**Band gap of CaSn2PbO6 (Pmm2) as a function of pressure**

Using r2SCAN in VASP 6.6.1, runs at several settings of the pressure are made until the band gap of CaSn2PbO6 (Pmm2) lies within 0.05 eV of 2.70 eV. Calculations are available only at 0, 3, 6 and 12 GPa.

We start at 0 GPa, which gives 2.17 eV. The first run sat at the limit of the available settings and fell short of the target. The next run, with 3 GPa, gives 2.44 eV. A straight line through the two latest runs meets the target at roughly 5.9 GPa. The next run is therefore at 6 GPa, the nearest available setting, giving 2.68 eV. The result lies within the tolerance, so the search stops here.